Task: among 12 crystals that contain yttrium, find one with a mean nearest-neighbour distance of 2.46 Å (tolerance 0.04 Å). Method: MACE-MPA-0, in MACE, one candidate per run.

The mean atomic mass of each candidate is already known:

| candidate | mean atomic mass (u) |
|---|---|
| La2YO2 (I4/mmm) | 80 |
| Y2Si3N4O3 (P-42_1m) | 31 |
| YSc2AlN4 (R-3m) | 33 |
| NaYC2O6 (C2) | 23 |
| YIn2Cu3O6 (C2/m) | 50 |
| Y2TeO6 (R-3) | 45 |
| Y2AuO4 (I4/mmm) | 63 |
| YTaO4 (P-4m2) | 56 |
| YNi4Cu (Cmmm) | 65 |
| Y2Sc2AlInSb6 (P2/m) | 95 |
| KYO2 (R-3m) | 40 |
| YAl2BiO6 (R32) | 45 |

Earlier results for crystals that contain yttrium show that those with a higher mean atomic mass mostly have a larger mean nearest-neighbour distance. This guides the choice among the candidates.

Run 1, NaYC2O6: 1.51 Å.

Since the last result is too low, the next candidate has a higher mean atomic mass: YNi4Cu, at 65 u, giving 2.50 Å.

2.50 Å for YNi4Cu is within the tolerance. Search finished after two runs.